We are given 10 crystals of space group P3m1. We look for one whose elastic constant C12 equals 190.04 GPa to within 6.00 GPa. Each candidate is calculated separately with PBEsol in the unnamed code.

Earlier calculations provide one number per candidate, the volume per atom. The table shows them.

| candidate | volume per atom (Å³) |
|---|---|
| CuPtIrRu | 13.664 |
| Y3Sc2InN6 | 12.945 |
| TaVMoP3 | 14.188 |
| AlGaBP3 | 17.295 |
| Al3CoCu | 13.819 |
| Zn4TeSe2S | 22.885 |
| AgRhIr2 | 14.498 |
| GaInAs2 | 25.417 |
| Al3SbAs2 | 24.866 |
| TiNb2GeC4 | 13.142 |

We can use a trend found in earlier results for crystals of space group P3m1. In these crystals, the elastic constant C12 is mostly lower where the volume per atom is larger. That guides our choice.

A first calculation for AgRhIr2 yields an elastic constant C12 of 180.27 GPa.

The result falls short of the target. The next candidate should have a smaller volume per atom. We take CuPtIrRu, whose volume per atom is 13.664 Å³, and obtain 187.45 GPa.

That completes the search. The answer is CuPtIrRu, at 187.45 GPa, after two runs.